Here it is shown how one of 10 crystals of 5 elements can be found with a minimum direct gap within 0.060 eV of 2.560 eV. Each calculation is made with HSE06 in VASP and covers a single candidate. A different method, PBE+D3(BJ), had been used to relax the crystal structures before these calculations were made.

The table below gives the known mean atomic mass of all candidates.

```
candidate       structure  mean atomic mass (u)
Ta2BiPS4O4             Cm                    66
Al2Cu2Bi2S3Cl8     P6_3/m                    58
CuH4C5SN3            P2_1                    14
HfGeSn3Se5S5         P3m1                    77
ScBi2SbTe4Se2          Pm                   125
Sc2BiSbTe2Se4          Cm                    99
AlGaIn4Se3S3           Cm                    74
ScBiSb2Te3Se3          Pm                   112
W3MoTe3Se4S            Pm                   115
ZrHfSn3Se5S5         P3m1                    79
```

From earlier results it is known that, for crystals of 5 elements, the minimum direct gap is mostly smaller when the mean atomic mass is higher. This rule, which is limited to crystals of 5 elements, is followed here.

A value of 2.215 eV is obtained for Al2Cu2Bi2S3Cl8, the first candidate.

This result is too low, so a crystal with a lower mean atomic mass is chosen next: CuH4C5SN3, whose mean atomic mass is 14 u. It gives 2.545 eV.

With this crystal the target is reached, so no further candidates need to be calculated.